Data on crystals of space group P3m1: selection by maximum zone-centre phonon frequency without LO shift

Which of 10 crystals of space group P3m1 has a maximum zone-centre phonon frequency without LO shift of 620.40 cm⁻¹, within 20.00 cm⁻¹? The maximum zone-centre phonon frequency without LO shift is calculated for one candidate at a time, with PBEsol in the unnamed code. For each candidate, the volume per atom had already been calculated. These values are collected in the table below.

```
candidate,volume per atom (Å³)
ScGa5N6,11.8
Al2Ga4As3P3,21.4
AlIn3P4,24.1
InAgAu2Sb,21.9
BeCdHgSe3,24.4
AlGa2AsN2,14.1
Mg8Se3S5,23.9
Al2CuAg,15.0
RuWN2,11.1
AlAgTe2,26.1
```

For crystals of space group P3m1, earlier results indicate that the maximum zone-centre phonon frequency without LO shift mostly falls as the volume per atom rises. Candidates were therefore chosen on this basis. For the first candidate, RuWN2, a value of 729.96 cm⁻¹ is found. With the result too high, Al2CuAg is taken next, as its volume per atom of 15.0 Å³ is larger. It gives 335.06 cm⁻¹. A straight line through the last two results puts the target at a volume per atom of about 12.2 Å³. Of the remaining candidates, ScGa5N6 comes closest (11.8 Å³), and it gives 720.94 cm⁻¹. A straight line through the last two results puts the target at a volume per atom of about 12.6 Å³. Of the remaining candidates, AlGa2AsN2 comes closest with 14.1 Å³, and it gives 641.85 cm⁻¹. For the volume per atom, the data obtained so far and the rule guiding the search place the wanted crystal between 14.1 Å³ and 15.0 Å³. No untried candidate is found in this range, and the search is therefore closed without a match. Across four runs, the result nearest to 620.40 cm⁻¹ was recorded for AlGa2AsN2, at 641.85 cm⁻¹.